The aim is to find which of 11 crystals of three elements has a mean nearest-neighbour distance of 2.66 Å, within 0.03 Å, calculating one candidate at a time with WC in Quantum ESPRESSO.

The table gives the known mean atomic mass of every candidate.

| candidate | structure | mean atomic mass (u) |
|---|---|---|
| Tl2SnCl6 | Fm-3m | 82.2 |
| VMoN2 | P-3m1 | 43.7 |
| In2MoO6 | P4_2/mnm | 46.8 |
| NiPtRu2 | P3m1 | 114.0 |
| LiSbF6 | Fm-3m | 30.3 |
| InHO2 | Pa-3 | 37.0 |
| Ga3P2N | I-4m2 | 47.5 |
| Ga3InAs4 | P-43m | 78.0 |
| Ti2WSi6 | C222 | 49.8 |
| CrAlFe2 | Heusler | 47.7 |
| In2AuPd2 | P3m1 | 127.9 |

Earlier results for crystals of three elements show that those with a higher mean atomic mass mostly have a larger mean nearest-neighbour distance. This guides the choice among the candidates.

Starting with Ti2WSi6, the calculation gives 2.54 Å. The value lies below the target. A candidate with a higher mean atomic mass is needed. Ga3InAs4, at 78.0 u, gives 2.48 Å. That is further from the target than before, so the mean atomic mass of Ga3InAs4 did not predict it well. The search continues. Since the result is too low, Tl2SnCl6 is chosen next for its higher mean atomic mass of 82.2 u, and it gives 2.67 Å. That matches 2.66 Å closely enough, so the search stops after three runs.